# Strain along [0001] under uniaxial stress required for a target minimum direct gap in AlGaIn2N4 (P3m1)

Task: find the strain along [0001] under uniaxial stress at which the minimum direct gap of AlGaIn2N4 (P3m1) reaches 1.892 eV, within 0.020 eV. Calculations with PBE0@PBE in GPAW answer this. The calculations used structures previously relaxed with PBEsol. The answer must come from runs at -2.4, -1.2, 0, +1.2 and +2.4 %, since these are the only settings that can be computed.

At 0 %, the result is 2.100 eV. Above target, direction unknown. Next run at −2.4 %: 2.269 eV. The last two runs, joined by a straight line, meet the target at roughly +3.0 %. The next run is at +2.4 %: 1.895 eV. The target is met within the tolerance, which ends the search.